**Tuning the Fermi velocity of Ca (fcc) by shear strain between [001] and [110]**

The Fermi velocity of Ca (fcc) is to be brought to 4.10 ×10⁵ m/s, within 0.01 ×10⁵ m/s, by choosing the shear strain between [001] and [110]. The calculations use SIESTA with vdW-DF. Calculations can be done at 0, +1.5, +3 and +4.5 % and at no other setting.

A first calculation at 0 % yields 3.98 ×10⁵ m/s. A value that is too low at the outermost setting leaves a single direction open. The search therefore continues with +3 % and obtains 4.04 ×10⁵ m/s. Moving in the same direction, since the last step did not go far enough, the next run at +4.5 % yields 4.10 ×10⁵ m/s. With this value the target of 4.10 ×10⁵ m/s is met, and no further run is needed.

All runs described in this section are collected in the following table in the order they were carried out.

<table>
<tr><th>strain (%)</th><th>mean Fermi velocity (×10⁵ m/s)</th></tr>
<tr><td>0</td><td>3.98</td></tr>
<tr><td>3</td><td>4.04</td></tr>
<tr><td>4.5</td><td>4.10</td></tr>
</table>